Tuning the lattice parameter a of InCu3 (P-3m1) through the pressure

To find the pressure at which InCu3 (P-3m1) has a lattice parameter a of 2.8118 Å, within 0.0020 Å, a series of PET-OMAD-S calculations was run in UPET. Runs can be performed at 0, 2, 4 and 6 GPa, and at no settings in between.

The search begins at 6 GPa, with a result of 2.7804 Å.

At this point the result is too low. It is known that pressure usually shortens the lattice parameters. This points the search toward 2 GPa, where the value is 2.8127 Å.

This is within the tolerance of the target, so the search ends here.

Between the runs, the value would equal 2.8118 Å exactly at roughly 2.11 GPa, by interpolation.